Calculations with PBEsol in GPAW 26.7.0 are used to answer one question: at which share of As replaced by P does Al2InAs3 (P3m1) reach a mean nearest-neighbour distance of 2.393 Å, within 0.005 Å? The choice is restricted. Runs are possible at 0, 33.3, 50, 83.3 and 100 %, and not at values in between.

The first run, at 0 %, gives 2.487 Å. The first setting tried was the outermost one available. The value it produced was too high. Only one direction is left open. The next run uses 33.3 % and returns 2.458 Å. The last step went the right way but not far enough. The next run goes further, to 50 %, and gives 2.446 Å. Still short of the target, we push on in the same direction. At 83.3 % the value is 2.408 Å. A linear estimate from the last two runs puts the target at about 96 %. The closest setting we can use is 100 %, and it gives 2.396 Å. We are now within the tolerance, and the search is complete.